## Finding the biaxial strain in the (0001) plane at which Li2ZnCdP2 (R3m) reaches a target in-plane stress

For Li2ZnCdP2 (R3m), we look for the biaxial strain in the (0001) plane that gives an in-plane stress of 2.7 GPa within 0.3 GPa. Each run is a calculation with PET-OMAD-S in UPET. Each run must use one of the following settings: -2, -1, +1 and +2 %.

We begin at -2 % and obtain -3.1 GPa. Because the current value is too low and more stretching needs more tensile stress, the setting is moved accordingly. The run at -1 % gives -1.5 GPa. The last two runs suggest, by a linear estimate, a setting of about +1.6 %. The closest one available is +2 %, and it yields 2.5 GPa. This result lies within the tolerance of the target, and the search ends here.